This search identifies, among 9 crystals of space group Cm that contain selenium, a crystal whose maximum zone-centre phonon frequency without LO shift equals 405.7 cm⁻¹ within 10.0 cm⁻¹, calculating one candidate at a time (PET-MAD-S 1.6+D3(BJ), UPET 0.3.1). Each candidate's volume per atom, taken from earlier calculations, is listed in the table.

| candidate | volume per atom (Å³) |
|---|---|
| Sb6Te4Se4S | 29.425 |
| HgCdSe2 | 28.814 |
| Cd6TeSe2S3 | 27.506 |
| In3SbSe4S2 | 25.303 |
| Zn4TeSeS2 | 22.027 |
| ZrHf3Se7S | 24.916 |
| ZnCu2SiSeS3 | 18.329 |
| GeSnBi4Se8 | 27.841 |
| W4Se5O3 | 17.412 |

The choice is guided by earlier results for crystals of space group Cm that contain selenium: those with a larger volume per atom mostly have a lower maximum zone-centre phonon frequency without LO shift.

The first candidate, ZrHf3Se7S, gives 286.8 cm⁻¹. This is too low, so a crystal with a smaller volume per atom follows: Zn4TeSeS2 (22.027 Å³), giving 313.9 cm⁻¹. Too low. A smaller volume per atom is needed, so ZnCu2SiSeS3 (volume per atom 18.329 Å³) is calculated, giving 477.2 cm⁻¹. The search ends without a match. The results so far and the guiding rule place the wanted volume per atom between 18.329 Å³ and 22.027 Å³, but no untried candidate falls in this interval. The closest result is that of ZnCu2SiSeS3, at 477.2 cm⁻¹.